**Finding the pressure that gives CaTe (rock salt) the wanted mean nearest-neighbour distance**

For CaTe (rock salt), we want the pressure at which its mean nearest-neighbour distance equals 3.09 Å within 0.01 Å. Runs with r2SCAN+D3(BJ) in VASP 6.6.1 settle this. Only the settings 0, 2, 4, 6 and 8 GPa were available for the calculations.

At 0 GPa, the first calculation gives 3.17 Å. The value so far is too high. Since pressure usually brings the atoms closer together, the next setting should lie on the side that corrects this, so we try 2 GPa, which gives 3.13 Å. Drawing a straight line through the last two results, we expect the target at about 4.0 GPa. The nearest setting we can use is 4 GPa. It gives 3.09 Å. That is close enough to the target of 3.09 Å, and the search stops after three runs.

All of the runs described above are gathered in the table that follows, in the order they were made.

| pressure (GPa) | mean nearest-neighbour distance (Å) |
|---|---|
| 0 | 3.17 |
| 2 | 3.13 |
| 4 | 3.09 |